### Screening crystals of space group R3m for a given minimum optical phonon frequency

Problem: which of 11 crystals of space group R3m has a minimum optical phonon frequency of 135 cm⁻¹ within 4 cm⁻¹? The minimum optical phonon frequency is calculated one candidate at a time with PBE in the unnamed plane-wave code. The mean nearest-neighbour distance of each candidate is known from earlier calculations and is listed below.

```
candidate    mean nearest-neighbour distance (Å)
In2SbP                                      2.66
Li4CuAgSb2                                  2.77
Mg4Se3S                                     2.54
Ga2SbP                                      2.47
Al4P3N                                      2.20
NbBC2                                       1.78
Sc3AlGaN5                                   2.18
MgPb4Te2Se3                                 3.08
Al2SbP                                      2.47
Ge4SeS7                                     2.45
LuScPt2Bi2                                  2.83
```

The choice is guided by earlier results for crystals of space group R3m, in which a larger mean nearest-neighbour distance was mostly accompanied by a lower minimum optical phonon frequency.

1. The first run, on Al4P3N, yields 84 cm⁻¹.
2. Since the value lies below the target, NbBC2 is chosen for its smaller mean nearest-neighbour distance of 1.78 Å. It yields 161 cm⁻¹.
3. Since the value lies above the target, Sc3AlGaN5 is chosen for its larger mean nearest-neighbour distance of 2.18 Å. It yields 98 cm⁻¹.

For the target of 135 cm⁻¹, the results so far and the search rule place the mean nearest-neighbour distance of the wanted crystal between 1.78 Å and 2.18 Å. None of the untried candidates falls within these bounds. The nearest value found was 161 cm⁻¹, for NbBC2.